**A search among films that contain sulfur for a given ionisation energy**

Among 14 films that contain sulfur, one with an ionisation energy of 7.1 eV, within 0.1 eV, is sought. Calculations with PBEsol in the unnamed code are run one candidate at a time. For each candidate, earlier calculations provide the band gap. These values are given in the table.

| candidate | crystal structure | film | band gap (eV) |
|---|---|---|---|
| Cd6TeS5(100) | C2 | 6.3 Å | 1.5 |
| CaFeSO(11-20) | P6_3mc | 5.6 Å | 0.2 |
| Si7S2O12(0001) | – | 13 Å, S at the surface | 2.9 |
| SnSeS(110) | Imma | 13.3 Å | 0.4 |
| Ge3TeSeS(11-20) | P3m1 | 4.0 Å | 1.0 |
| Cd3SeS2(100) | Imm2 | 10.4 Å | 1.4 |
| CdHgS2(100) | Pna2_1 | 14.3 Å | 0.8 |
| CdHg2Se2S(100) | Cmc2_1 | 12.8 Å | 0.8 |
| PdSeS(010) | Pca2_1 | 5.9 Å | 0.8 |
| BaTiS4(001) | C2/c | 13.9 Å | 1.2 |
| Zn2Cd2SeS3(11-20) | R3m | 10.0 Å | 1.7 |
| KNa2SbS4(001) | I-42m | 3.9 Å | 2.4 |
| CdSbS2Br(010) | C2/m | 5.9 Å | 1.0 |
| SrAlGaS4(100) | P4/nbm | 11.0 Å | 2.7 |

Earlier results for films that contain sulfur show a trend. Those with a larger band gap mostly have a higher ionisation energy. We use this to guide the choice.

PdSeS(010) is the first candidate. It gives 5.3 eV. The result is below the target. The next choice is Si7S2O12(0001), with a larger band gap of 2.9 eV. It gives 7.1 eV. The result is close enough to the target of 7.1 eV. This crystal is the answer, found after two runs.